In this part I wanted to find out which of 13 crystals that contain boron has a density of 10.3 g/cm³, within 0.2 g/cm³. I calculated the density for one candidate at a time with PBE in the unnamed plane-wave code.

The candidates and their known mean atomic mass are given in the following table.

| candidate | mean atomic mass (u) |
|---|---|
| Ru3B2 (P4/mmm) | 64.97 |
| Ga6In3BP10 (P1) | 54.17 |
| TiB2H2 (P6/mmm) | 14.30 |
| Ga2B3 (R-3m) | 34.38 |
| PdRu2B4 (P3m1) | 50.26 |
| TiB2 (P6_3/mmc) | 23.16 |
| InSi2B3 (P-3m1) | 33.90 |
| Al3BP4 (I-42m) | 26.96 |
| Al2Ga2TlB5Sb10 (P1) | 83.47 |
| Ru3B (Pm-3n) | 78.50 |
| Zr2B (F-43m) | 64.42 |
| Ca4B3 (P4mm) | 27.53 |
| Zr2B (CdI2 type) | 64.42 |

Since earlier results for crystals that contain boron show that a higher mean atomic mass mostly means a higher density, I used the mean atomic mass to decide where to look next.

The first candidate I calculated was TiB2, and its density came out as 4.1 g/cm³. Since the result was below the target, I moved to a higher mean atomic mass and tried Ru3B (78.50 u), which gave 10.4 g/cm³. I took this crystal as the answer, having made two runs.